**Finding the biaxial strain in the (100) plane that gives In2AsP (I-42d) a target volume per atom**

Which biaxial strain in the (100) plane gives In2AsP (I-42d) a volume per atom of 26.88 Å³, to within 0.03 Å³? Runs with PET-MAD-S 1.6+D3(BJ) in UPET 0.3.1 settle the question. Only the settings 0, +0.8, +1.6 and +2.4 % are available for runs.

The first run, at 0 %, gives 26.64 Å³. The current value is too low. From physics we know that stretching a crystal usually gives it more volume, so +0.8 % is the sensible next choice. It yields 26.81 Å³.

The value moved toward the target but did not reach it. You continue to +1.6 % and get 26.96 Å³. No setting reaches the target of 26.88 Å³. The neighbouring settings +0.8 % and +1.6 % give results on either side of it, but neither lies within the tolerance. The closer one is +0.8 %, with 26.81 Å³. A straight line between the two results crosses the target at about +1.17 %.